To find which of 10 crystals of two elements reaches a density of 18.9 g/cm³ within 0.4 g/cm³, we ran r2SCAN calculations in VASP, one candidate at a time.

Each candidate's mean atomic mass was available before the search:

| candidate | mean atomic mass (u) |
|---|---|
| Al3Ni2 (R-3m) | 39.7 |
| Cu3Pd (P4/mmm) | 74.3 |
| TaW3 (R-3m) | 183.1 |
| ZrTe2 (Pa-3) | 115.5 |
| HfO2 (P3_121) | 70.2 |
| GeS (rock salt) | 52.3 |
| IrO2 (fluorite) | 74.7 |
| PtRu5 (Pmmn) | 116.7 |
| Zr3O (P6_322) | 72.4 |
| NiSi (Pmmn) | 43.4 |

Earlier results for crystals of two elements showed that those with a higher mean atomic mass mostly have a higher density. This guided the choice of candidates.

We started with PtRu5, which gave 14.0 g/cm³. Since the result was too low, we chose TaW3, with a higher mean atomic mass (183.1 u). Its result was 18.6 g/cm³. So this was the crystal in question, found after two runs.